## Screening crystals of space group R32 that contain oxygen by Debye temperature: a guide for beginners

The task is to pick out, from 9 crystals of space group R32 that contain oxygen, one that has a Debye temperature of 400.12 K within 20.00 K. We calculate the Debye temperature for a single candidate at a time with SevenNet-l3i5, run in SevenNet. Earlier calculations have already provided the volume per atom for every candidate, as shown in the table below.

```
candidate	volume per atom (Å³)
ScInO3	12.627
ScAlO3	10.339
CdPbO3	14.630
YAlO3	11.674
Sc4Se3O3	17.519
ScGaO3	11.017
Sc3AlO6	11.117
ZnSnO3	11.918
ZnSiO3	9.217
```

Earlier results for crystals of space group R32 that contain oxygen show that those with a larger volume per atom mostly have a lower Debye temperature, and we can use this to guide our choice.

A first calculation for Sc3AlO6 gives 692.72 K.

The result is too high. Following our rule, we turn to CdPbO3, which has a larger volume per atom of 14.630 Å³, and obtain 286.38 K.

To bring the value up toward the target, we pick a crystal with a smaller volume per atom, namely ZnSnO3 with 11.918 Å³. It yields 401.85 K.

Since this result falls within the tolerance, we have found the crystal that matches 400.12 K, after three runs.